Choosing the biaxial strain in the (001) plane for a wanted in-plane stress of HfTi3O8 (Pm)

Aim: find the biaxial strain in the (001) plane at which HfTi3O8 (Pm) has an in-plane stress of 0.5 GPa, within 0.1 GPa, using PET-OMAD-S in UPET 0.3.1. The only available settings are -2, -1, +1 and +2 %.

At -2 %, the first run gives -0.9 GPa. More stretching needs more tensile stress. With the current value too low, the next setting is -1 %, which yields -0.5 GPa. Still short of the target, the search goes further to +1 %: 0.5 GPa. The target, 0.5 GPa, is reached within tolerance, so the search ends here after three runs.

Below are all runs from this page, in the order they were made.

```
strain (%)	in-plane stress (GPa)
-2	-0.9
-1	-0.5
1	0.5
```